### Searching among gold-doped crystals for a chosen change in volume per atom

Which of 8 gold-doped crystals has a change in volume per atom of 4.2 %, to within 0.2 %? To find out, the change in volume per atom is calculated for one candidate at a time with PBEsol in VASP.

Previous calculations supply the distance to the site's neighbours of all the candidates, gathered in the table below.

\begin{tabular}{lrrr}
\hline
candidate & crystal structure & defect & mean distance to neighbours (Å) \\
\hline
AlCoCu2 & P4mm & Au-doped, cell of 32 atoms & 2.690 \\
MgPbSeS & R3m & Au-doped, cell of 28 atoms & 2.700 \\
SrZn2P2 & P-3m1 & Au-doped, cell of 30 atoms & 2.534 \\
Rb2MnF4 & I4/mmm & Au-doped, cell of 28 atoms & 2.379 \\
Co2NiRuSi8 & P4/mmm & Au-doped, cell of 24 atoms & 2.533 \\
SrPd2Ge2 & I4/mmm & Au-doped, cell of 25 atoms & 2.574 \\
Ba2ZnSb2 & Ibam & Au-doped, cell of 30 atoms & 2.824 \\
ZnPt3 & Cu3Au type & Au-doped, cell of 32 atoms & 2.765 \\
\hline
\end{tabular}

Among gold-doped crystals, a larger distance to the site's neighbours has usually gone together with a smaller change in volume per atom. That pattern steers the search.

Beginning with Au-doped SrPd2Ge2, we obtain a change in volume per atom of 0.7 %.

Since the value is below the target, a crystal with a smaller distance to the site's neighbours comes next. Au-doped Rb2MnF4, whose distance to the site's neighbours is 2.379 Å, yields 5.9 %.

That is too high, so the next candidate should have a larger distance to the site's neighbours: Au-doped Co2NiRuSi8, with 2.533 Å. It gives 4.3 %.

With that result, the search has found its crystal, after three runs.